Band gap of Li2GePbS4 (I-4) as a function of biaxial strain in the (001) plane

Calculations with PBE+D3(BJ) in CP2K 2026.2 are carried out at several settings of biaxial strain in the (001) plane in order to determine where the band gap of Li2GePbS4 (I-4) reaches 1.137 eV, within 0.006 eV. All calculations were performed on structures that had been relaxed beforehand with PBEsol. Runs can be carried out at -3, -2, -1 and 0 % only.

An initial calculation at -1 % yields 1.100 eV. As the value is too low and its dependence on the setting is not yet known, the next run is made at 0 %, with the result 1.141 eV. This result is within the tolerance, and the search ends after two runs.